This section asks which strain along [001] under uniaxial stress gives CsPbF3 (cubic perovskite) a uniaxial stress of −1.431 GPa, within 0.100 GPa, and answers it with PET-MAD-S 1.6 calculations in UPET. Calculations can be done at -1.5, -0.75, +0.75 and +1.5 % and at no other setting.

Starting at +0.75 %, the result is 0.621 GPa.

It is known that more stretching needs more tensile stress. With the current value too high, the search continues at −0.75 %, which yields −0.698 GPa.

A linear estimate from the last two runs puts the target at about −1.58 %. The nearest available setting, −1.5 %, gives −1.474 GPa.

This agrees with −1.431 GPa to within the tolerance, and the search is complete.